## Selecting crystals that contain bismuth by their minimum direct gap

We sought the crystal among 16 crystals that contain bismuth whose minimum direct gap is 2.61 eV, within 0.08 eV. The minimum direct gap was calculated for one candidate at a time with PBE in GPAW. The calculations used structures that had previously been relaxed with PBEsol. The following table lists the mean atomic mass, which is known for every candidate.

| candidate | structure | mean atomic mass (u) |
|---|---|---|
| BiSI | Pnma | 122.6 |
| Al3BiAsP | Imm2 | 66.0 |
| LuYBi2O6 | P3m1 | 77.8 |
| AlBiSe3 | R3c | 94.6 |
| GaInBi2O6 | R3 | 69.8 |
| Li2BiSbO6 | R3 | 44.1 |
| LiNbAlBiO6 | Pm | 43.2 |
| TaPb2BiO6 | Fm-3m | 90.0 |
| Sr2TaBiO6 | Pmm2 | 66.1 |
| AgBiF4 | Cmmm | 65.5 |
| Sc2AlBiO6 | R3 | 42.2 |
| Bi3Se4Br | C2/m | 127.8 |
| Cr2AgBiO8 | I-4 | 45.7 |
| Al4Bi2SbP | Pmm2 | 84.8 |
| HfPbBi2O6 | Pmm2 | 90.0 |
| SnPbBi2O6 | Pmm2 | 84.0 |

Among crystals that contain bismuth, a higher mean atomic mass mostly goes with a smaller minimum direct gap, according to earlier results. We use this to guide the search.

We started with Cr2AgBiO8, which gave 1.33 eV. The value was too low. The next candidate, Sc2AlBiO6, has a lower mean atomic mass of 42.2 u, and it gave 2.59 eV. It is therefore the crystal that was looked for. The search required two runs.